### Finding the pressure that gives InBiS2 (P-6m2) the lattice parameter a we want

Which pressure gives InBiS2 (P-6m2) a lattice parameter a of 3.7956 Å, to within 0.0100 Å? We find out by calculating with r2SCAN+SOC in the unnamed code. We can only run calculations at 0, 1.5, 3 and 6 GPa, so those are the settings we have to work with.

Running first at 0 GPa, we get 3.8748 Å.

Right now we are too high. Here the physics helps: pressure usually shortens the lattice parameters. That points us to 3 GPa, which gives 3.7326 Å.

A straight line through the last two runs hits the target at about 1.7 GPa. The nearest setting we can use is 1.5 GPa, and it gives 3.8005 Å.

This one lands close enough to 3.7956 Å, inside the tolerance, and the search ends.